Screening crystals that contain germanium for a target effective electron mass

You want to know which of 8 crystals that contain germanium comes to an effective electron mass of 0.191 mₑ, give or take 0.010 mₑ. I work through them one at a time with PBEsol in VASP.

Earlier calculations give the band gap for each candidate, listed below.

| candidate | structure | band gap (eV) |
|---|---|---|
| LaTaGe2O8 | I-4m2 | 2.98 |
| SiGe2PbN4O2 | P1 | 1.57 |
| SiGeSn6O16 | Immm | 1.02 |
| Mg2CdGe3O6 | Cm | 1.32 |
| Mg2TiGeO6 | P4/mmm | 1.76 |
| ZrSi2GeO8 | P-1 | 2.53 |
| Y2MgGeO6 | P4/mmm | 2.68 |
| Mg2Ag4Ge2Te5S3 | P1 | 0.40 |

Among crystals that contain germanium, a larger band gap mostly goes with a larger effective electron mass, according to earlier results. That guides which candidate I try.

1. First comes ZrSi2GeO8. Its effective electron mass is 0.538 mₑ.
2. The value is too high. Next is Mg2Ag4Ge2Te5S3, with a smaller band gap of 0.40 eV, and it gives 0.190 mₑ.

That is within the tolerance, so this is the crystal the search was for.